We seek the pressure at which the maximum zone-centre phonon frequency without LO shift of BaZrAg2Te4 (Cmm2) comes to 241.1 cm⁻¹, within 0.5 cm⁻¹. Each run is a calculation with PBE in VASP. Calculations can be run only at the settings 0, 1, 2 and 4 GPa.

We begin at 0 GPa. The result is 232.9 cm⁻¹. The opening run sat at one end of the range of settings. Its value is too low. This leaves only the settings on one side. The search continues with 2 GPa, which yields 241.0 cm⁻¹. This value is close enough to the target of 241.1 cm⁻¹. No further run is needed.